To determine the biaxial strain in the (001) plane at which Cd4Te2SeS (Pm) attains an in-plane stress of -1.10 GPa, within 0.20 GPa, a series of Stillinger-Weber calculations was carried out in LAMMPS. Calculations are available only at -2.4, -1.2, +1.2 and +2.4 %, so the search is confined to these settings.

At +2.4 %, the initial run yields 2.10 GPa. It is known that more stretching needs more tensile stress. As the result so far was too high, the search continued with -1.2 %, yielding -1.13 GPa. That result falls within the tolerance, which brought the search to an end.